Calculations with PBEsol in the unnamed plane-wave code, done one candidate at a time, are used to find which of 9 crystals that contain lithium has an effective hole mass of 0.42 mₑ within 0.07 mₑ. Each candidate's band gap, taken from earlier calculations, is shown in the following table.

```json
[
  {"candidate": "Li2Al2TeSe3 (C2)", "band gap (eV)": 2.5},
  {"candidate": "LiH2N (I-4)", "band gap (eV)": 3.3},
  {"candidate": "NaLi2F3 (Immm)", "band gap (eV)": 7.5},
  {"candidate": "LiInTe2 (I-42d)", "band gap (eV)": 1.5},
  {"candidate": "Li2YSbTeSe3 (Pm)", "band gap (eV)": 0.9},
  {"candidate": "LiAgB2Te4 (I-4)", "band gap (eV)": 1.4},
  {"candidate": "LiIn2AgS4 (I-4)", "band gap (eV)": 1.2},
  {"candidate": "LiAgB2S4 (I-4)", "band gap (eV)": 1.9},
  {"candidate": "LiAgB2Se4 (I-4)", "band gap (eV)": 1.8}
]
```

Among crystals that contain lithium, a larger band gap has mostly gone with a larger effective hole mass in earlier results, and the search uses this to choose.

The first candidate is LiAgB2Se4, with an effective hole mass of 0.80 mₑ. Too high a value calls for a smaller band gap. The candidate LiIn2AgS4, with 1.2 eV, is calculated next and gives 0.45 mₑ. With this result, the crystal sought has been found, and the search stops after two runs.